# Tuning the mean nearest-neighbour distance of ZrS2 (CdI2 type) by biaxial strain in the (0001) plane

The question is: what biaxial strain in the (0001) plane brings the mean nearest-neighbour distance of ZrS2 (CdI2 type) to 2.516 Å, to within 0.001 Å? The calculations use LDA in SIESTA. The available settings are -4.5, -3, -1.5 and 0 %. Values between them cannot be run.

We start at 0 %. The result is 2.537 Å.

At this point the result is too high. It is known that stretching a crystal usually moves its atoms apart. Applying this, the next setting is −3 %, and the run gives 2.516 Å. No further runs are needed, because this value is within the tolerance. In total, the search took two runs.